Which of 9 crystals that contain potassium has a minimum direct gap of 2.2 eV within 0.2 eV? Minimum direct gap is calculated one candidate at a time with LDA in CP2K. Before these calculations, all structures were relaxed with r2SCAN.

Each candidate with its mean atomic mass, known beforehand:

```
candidate          mean atomic mass (u)
K2SnF6 (Fm-3m)                     34.5
K3SeO4F (I4/mcm)                   31.0
K3NaSe2O8 (P-3m1)                  30.4
K2SnBr6 (Fm-3m)                    75.1
Cs3K2AgSb2 (R-3m)                 103.5
KCdCO3F (P-6m2)                    32.9
KHF2 (I4/mcm)                      19.5
K2SnCl6 (Fm-3m)                    45.5
K2Na2H4SeS3 (Cm)                   25.3
```

The search is guided by earlier results for crystals that contain potassium: where the mean atomic mass is higher, the minimum direct gap is mostly smaller.

The first candidate, K3NaSe2O8, gives 3.8 eV.

Above the target, so a higher mean atomic mass is tried next. K2SnCl6, at 45.5 u, gives 2.1 eV.

Close enough to 2.2 eV, so this is the crystal sought.